Searching crystals that contain silicon for a target band gap

Among 12 crystals that contain silicon, we seek one with a band gap of 0.923 eV within 0.200 eV. The calculations use HSE03 as implemented in the unnamed plane-wave code, one candidate at a time. The geometries come from an earlier relaxation with PBEsol.

Each candidate is listed with its known mean atomic mass.

```
candidate    structure  mean atomic mass (u)
WSiO4             Cmmm                    46
SiGe2Sn     I2_12_12_1                    73
Mg2HfSiO6           R3                    35
HfSi2O6           C222                    37
SiGe3            P-4m2                    61
Y2Si2O7           C2/m                    31
SiGe       zinc blende                    50
Si3Ge3N8            C2                    30
Si2Sn               Cm                    58
Si3Ge2Sn            Cm                    58
Si2SnO6           C222                    30
Zn4SiGeO8          I-4                    35
```

The choice of candidates follows a trend in earlier results for crystals that contain silicon. There, a higher mean atomic mass mostly comes with a smaller band gap.

The search begins with Zn4SiGeO8. Its band gap is 4.026 eV. The value lies above the target, so we move to a higher mean atomic mass. SiGe has 50 u and gives 0.960 eV. With this result inside the tolerance, the search identifies this crystal and stops.